## TiO2 (Pbcn): solving for the share of Ti replaced by Ga that yields a given lattice parameter a

This search looks for the share of Ti replaced by Ga that brings the lattice parameter a of TiO2 (Pbcn) to 4.515 Å within 0.001 Å, using the unnamed code with PBEsol. You can choose from 0, 6.25, 12.5 and 25 %. Other settings cannot be run.

Our first setting is 6.25 %, which gives 4.533 Å. This is too high. To find out which way the value moves, we make a second run at 0 % and get 4.538 Å. Drawing a straight line through the last two points puts the target near 28.8 %. We run at 25 %, the closest setting we can use, and get 4.515 Å. That is close enough to 4.515 Å, and the search ends after three runs.